**Mean nearest-neighbour distance of SiGe (zinc blende) as a function of biaxial strain in the (001) plane**

This section determines the biaxial strain in the (001) plane at which the mean nearest-neighbour distance of SiGe (zinc blende) reaches 2.430 Å, within 0.001 Å, using SevenNet-0 calculations in SevenNet 0.13.0. Runs can be carried out at -1.5, -0.75, 0, +0.75 and +1.5 %, and at no other setting.

The opening run is made at -0.75 % and gives 2.418 Å. It is known that stretching a crystal usually moves its atoms apart. As the result so far is too low, the search moves to +0.75 %, where the value is 2.429 Å. The target of 2.430 Å is thereby met within the tolerance, and the search ends after two runs.